### Finding the right strain along [100] under uniaxial stress for a target band gap in Ta2NbVO10 (Pm)

Using r2SCAN in GPAW, I looked for the strain along [100] under uniaxial stress at which the band gap of Ta2NbVO10 (Pm) equals 1.808 eV to within 0.005 eV. Only the following settings could be computed: 0, +1, +2 and +3 %.

I began with 0 %, which gives 1.742 eV.

Because I had started at an extreme setting and fallen short, there was only one direction left to go. I moved to +2 % and obtained 1.808 eV. That result lies within the tolerance, so two runs were all it took.